**Solving for the strain along [11-20] under uniaxial stress at which ZrNbN2 (P-6m2) reaches a target density**

The target is a density of 7.600 g/cm³ for ZrNbN2 (P-6m2), within 0.007 g/cm³. The setting to vary is the strain along [11-20] under uniaxial stress. Each run uses PBE in VASP. The search is limited to the settings 0, +1.2, +2.4 and +3.6 %.

The first run is at 0 %. It gives 7.748 g/cm³. The value so far is too high. We know that stretching a crystal usually lowers its density. The next setting is therefore +1.2 %. It gives 7.700 g/cm³. From the last two runs, a straight line gives about +3.7 %. We take +3.6 %, the nearest setting. It returns 7.603 g/cm³. This is close enough. The search is complete after three runs.